We seek the pressure at which Re (hcp) has an elastic constant C33 of 564.9 GPa, within 3.0 GPa. The answer comes from PET-OMAD-S calculations in UPET. Only the settings 0, 2, 4 and 8 GPa are available for runs.

The first run, at 0 GPa, gives 502.4 GPa. The search started from an extreme setting. That run gave a value that was too low. All remaining settings therefore lie on one side. The next choice was 4 GPa, which gave 532.0 GPa. A linear estimate from the last two runs points to about 8.4 GPa. We run the closest setting, 8 GPa, and get 567.0 GPa. The value falls within the tolerance. The search took three runs in all.

The table below lists all runs in the order they were made.

| pressure (GPa) | C33 (GPa) |
|---|---|
| 0 | 502.4 |
| 4 | 532.0 |
| 8 | 567.0 |